Which of 14 crystals that contain titanium has a volume per atom of 14.8 Å³, within 0.2 Å³? We calculate the volume per atom for one candidate at a time with PBEsol in VASP 6.6.1. Below we list the mean atomic mass, which is already available for all candidates.

```
candidate              mean atomic mass (u)
TiRe7 (P2/m)                          168.9
TiBeCo2 (Heusler)                      43.7
TiAlCoCu (P4mm)                        49.3
SrTi2PbO6 (Pmm2)                       48.7
TiCoSi (P-62m)                         45.0
ZrHfTiSiS8 (I-4)                       50.2
Zr3Hf2Ti3Si8 (Pmm2)                    62.4
TiTaWSi6 (P2)                          64.6
CdTiO3 (Pna2_1)                        41.7
HfTi2WSi4 (Pm)                         71.3
Ba3Sr5Ti8O24 (P4/mmm)                  40.4
KLaTi2O6 (Fm-3m)                       37.0
HfTi2Pb3O9 (Cmm2)                      69.3
Ti2MnO4 (spinel)                       30.7
```

Among crystals that contain titanium, earlier results indicate that the mean atomic mass and the volume per atom tend to rise together. This is used to guide the choice.

1. The first candidate is SrTi2PbO6, with a volume per atom of 12.1 Å³.
2. The value falls short, so we move to HfTi2WSi4, with a higher mean atomic mass of 71.3 u, and obtain 14.9 Å³.

So this crystal is the one sought, found in two runs.